Which share of Ga replaced by B brings the volume per atom of GaP (wurtzite) to 20.3 Å³, give or take 0.4 Å³? Runs with r2SCAN in the unnamed plane-wave code settle it. The available runs cover 0, 33.3, 50, 83.3 and 100 % and nothing in between.

Starting from 83.3 %, the calculation gives 12.9 Å³. To see which way the value moves after a first result that is too low, we add a run at 100 % and obtain 11.7 Å³. That was the wrong direction, so the next run is at 50 %, on the other side. It gives 15.5 Å³. The value moved toward the target without reaching it. Going further on, to 33.3 %, gives 16.9 Å³. The direction was right, but the step was too short. A run at 0 %, further along, yields 20.3 Å³. This is within tolerance, so 0 % is the answer, giving 20.3 Å³ after five runs.